To find a crystal with a defect formation energy of 0.669 eV (within 0.100 eV) among 14 carbon vacancies, I ran PBEsol calculations in VASP 6.6.1, one candidate after another.

Earlier calculations already give us the maximum shift of a host atom for every candidate, listed here:

```
candidate   crystal structure                                                                              defect  max. shift of a host atom (Å)
Al8BC5                   R-3m                                           C vacancy (site 3 of 3), cell of 41 atoms                          0.129
Ta2C                CdI2 type               C vacancy, −1.5% biaxial strain in the (0001) plane, cell of 26 atoms                          0.034
Nb3C2I                  P-3m1                                                         C vacancy, cell of 23 atoms                          0.101
ZrHfC2                 P4/nmm                                 C vacancy (next to 1 Hf and 5 Zr), cell of 31 atoms                          0.081
Ba2Li2CS                P-6m2                                                         C vacancy, cell of 23 atoms                          0.494
TiTa3Nb2C3                 Cm                                 C vacancy (next to 1 Nb and 5 Ta), cell of 26 atoms                          0.128
TiBeTeC                   R3m                                                         C vacancy, cell of 27 atoms                          0.952
SiSnC2                   P3m1                                          C vacancy (next to 1 Si), cell of 31 atoms                          0.097
Zr4Al2CO                P-3m1                                                         C vacancy, cell of 31 atoms                          0.062
ZrTa2C3                 P-3m1                                           C vacancy (site 3 of 4), cell of 35 atoms                          0.081
Si4SnC5                   R3m                                           C vacancy (site 2 of 5), cell of 39 atoms                          0.120
Ti4C3                    C2/m  C vacancy (5-fold site), +3% biaxial strain in the (10-10) plane, cell of 27 atoms                          0.323
Zr2SnC               P6_3/mmc                                                         C vacancy, cell of 31 atoms                          0.071
CO2                  P4_12_12                                                         C vacancy, cell of 23 atoms                          0.115
```

Earlier results for carbon vacancies show that those with a larger maximum shift of a host atom mostly have a lower defect formation energy, and I used that to guide the choice.

1. First up was the C vacancy in Ta2C, at 2.958 eV.
2. Since the result is above the target, I picked the C vacancy in Ti4C3, whose maximum shift of a host atom is larger, at 0.323 Å. It came out at 0.706 eV.

This crystal fits the target, so no further candidates needed checking.